**Setting the mean nearest-neighbour distance of Ge2SnO6 (C2) by way of the share of O replaced by S**

The question is at what share of O replaced by S the mean nearest-neighbour distance of Ge2SnO6 (C2) equals 2.0163 Å, give or take 0.0200 Å. Each run is a PBEsol calculation in GPAW. Only a fixed set of settings can be run here: 0, 33.3, 66.7, 83.3 and 100 %.

A first run at 100 % comes out at 2.2576 Å. We started at the end of the range, and the result came out too high. That leaves settings on one side only. Next is 83.3 %, which gives 2.1116 Å. Going by a straight line through the last two results, the target should be near 72 %. At 66.7 %, the nearest setting, we get 2.0062 Å. Close enough to the target of 2.0163 Å. The search ends after three runs.